One at a time, candidates from 14 films with (10-10) faces are calculated with PBEsol in GPAW until one shows a surface energy of 1.29 J/m², within 0.09 J/m².

The table below lists the mean nearest-neighbour distance of each candidate, taken from calculations made earlier.

| candidate | crystal structure | film | mean nearest-neighbour distance (Å) |
|---|---|---|---|
| HfAl2(10-10) | P6_3/mmc | 13.5 Å | 2.716 |
| Pb3SeS2(10-10) | P-3m1 | 7.3 Å | 2.730 |
| NbC(10-10) | NiAs type | 8.0 Å | 2.166 |
| InP(10-10) | wurtzite | 3.6 Å | 2.483 |
| LiYSi(10-10) | P-62m | 6.0 Å | 2.704 |
| CaCdPb(10-10) | P-62m | 13.3 Å | 3.054 |
| Sc2Al(10-10) | P6_3/mmc | 8.4 Å | 2.833 |
| CoSn(10-10) | P6/mmm | 15.1 Å | 2.547 |
| KAgBr2(10-10) | P-3m1 | 7.3 Å | 2.882 |
| Ti2NbAl3(10-10) | P-3m1 | 11.7 Å | 2.653 |
| Hf2S(10-10) | P6_3/mmc | 11.6 Å | 2.560 |
| RhB(10-10) | NiAs type | 5.8 Å | 2.050 |
| CuAu3Sn4(10-10) | P-3m1 | 7.4 Å | 2.681 |
| MnNiTe2(10-10) | P-3m1 | 10.4 Å | 2.601 |

Since earlier results for films with (10-10) faces mostly pair a larger mean nearest-neighbour distance with a lower surface energy, the candidates are chosen accordingly.

For Ti2NbAl3(10-10), the first candidate, the calculated surface energy is 2.07 J/m².

Too high a result calls for a larger mean nearest-neighbour distance. The choice falls on KAgBr2(10-10), whose mean nearest-neighbour distance is 2.882 Å, and it gives 0.13 J/m².

A straight line through the last two results puts the target at a mean nearest-neighbour distance of about 2.745 Å. Among the crystals left, Pb3SeS2(10-10) comes nearest, with 2.730 Å, and it gives 0.41 J/m².

Too low a result calls for a smaller mean nearest-neighbour distance. The choice falls on CuAu3Sn4(10-10), whose mean nearest-neighbour distance is 2.681 Å, and it gives 0.79 J/m².

After four runs, the search closes without a crystal of the required kind. The rule applied throughout, together with the values obtained, points to a mean nearest-neighbour distance between 2.653 Å and 2.681 Å, yet no remaining candidate lies in that range. Of the computed crystals, CuAu3Sn4(10-10) comes nearest, with 0.79 J/m².